I wanted to find out which of 15 crystals that contain gallium had a Young's modulus of 121.7 GPa, within 7.0 GPa. The candidates were calculated one at a time with PBEsol in the unnamed code.

From earlier calculations, the mean nearest-neighbour distance of every candidate was already known. These values are listed below.

| candidate | mean nearest-neighbour distance (Å) |
|---|---|
| Al2Ga4As3P3 (P3m1) | 2.3900 |
| Sc3Ga4InO12 (C2/m) | 1.9661 |
| Al4GaP5 (R3m) | 2.3650 |
| GaCdBiTe (R3m) | 2.7271 |
| AlGa3Sb3P (Pmm2) | 2.5540 |
| Al3Ga2InP6 (P3m1) | 2.3790 |
| AlGaCu2Te4 (I-4) | 2.5683 |
| LiGaS2 (I-42d) | 2.3126 |
| GaInCu2O4 (C2/m) | 1.8900 |
| MgGaInSe4 (R3m) | 2.5303 |
| MgGa2SnN4 (Pm) | 1.9639 |
| GaCd2AgS4 (I-42m) | 2.3741 |
| Ga4AsP3 (Amm2) | 2.3651 |
| Sc4AlGa2InN8 (P2/m) | 2.1273 |
| TaGaO4 (I4_1/amd) | 1.8444 |

Earlier results showed a trend for crystals that contain gallium: those with a larger mean nearest-neighbour distance mostly had a lower Young's modulus. This guided which candidate was tried.

The search began with AlGa3Sb3P. Its Young's modulus came out as 84.6 GPa.

To bring the value up, a candidate with a smaller mean nearest-neighbour distance was needed. The choice was Al2Ga4As3P3, at 2.3900 Å, and its result was 113.0 GPa.

A linear estimate based on the last two results gave a mean nearest-neighbour distance of about 2.3398 Å. The closest remaining candidate, Al4GaP5 at 2.3650 Å, gave 119.3 GPa.

This identified the crystal that had been sought, so no more candidates were checked.